Using SIESTA 5.4.2 with PBEsol, we calculate the formation energy of 16 crystals that contain potassium one by one until one comes to −2.791 eV/atom, within 0.100 eV/atom. Earlier calculations give the volume per atom of each candidate:

| candidate | volume per atom (Å³) |
|---|---|
| RbKGeF6 (P3m1) | 14.600 |
| RbKAl2F8 (Cmmm) | 13.454 |
| KHF2 (R-3m) | 16.979 |
| K2NaAs (P6_3/mmc) | 31.814 |
| KZn2Al2 (I4/mmm) | 21.332 |
| CsKS (P4/nmm) | 34.672 |
| RbK2Ta3B2O12 (Amm2) | 13.184 |
| KAg3Br4 (Pm-3m) | 25.292 |
| KPbBr3 (cubic perovskite) | 40.548 |
| CsK3F4 (Pm-3m) | 20.697 |
| KMg2Ga (F-43m) | 25.652 |
| K3AgBr4 (Pm-3m) | 31.290 |
| KZnSb (P6_3mc) | 33.757 |
| CsKICl (P4/mmm) | 44.545 |
| K3VBi2O9 (P4/mmm) | 14.271 |
| KS (P6_3/mmc) | 39.923 |

Among crystals that contain potassium, a larger volume per atom has mostly gone with a higher formation energy in earlier results, and the search uses this as a guide. Starting with KAg3Br4, we obtain −0.770 eV/atom. The result exceeds the target. We move to a smaller volume per atom and take RbK2Ta3B2O12 (13.184 Å³), which yields −2.795 eV/atom. That meets the target of −2.791 eV/atom within the tolerance. The search ends here, after two runs.